Using r2SCAN in VASP, I search for the biaxial strain in the (001) plane that gives Ca2FeClO3 (P4/nmm) a mean nearest-neighbour distance of 2.1761 Å, with a tolerance of 0.0007 Å. Runs are possible at -2, -1, 0, +1 and +2 %, and at no settings outside this list.

My first run is at +2 % and gives 2.1853 Å. So far the result has been too high. Stretching a crystal usually moves its atoms apart, which is why I chose 0 % for the next run. The result was 2.1826 Å. The last step went the right way but not far enough, so I run further on at -1 %. It gives 2.1764 Å. The value is within the tolerance, which completes the search in three runs.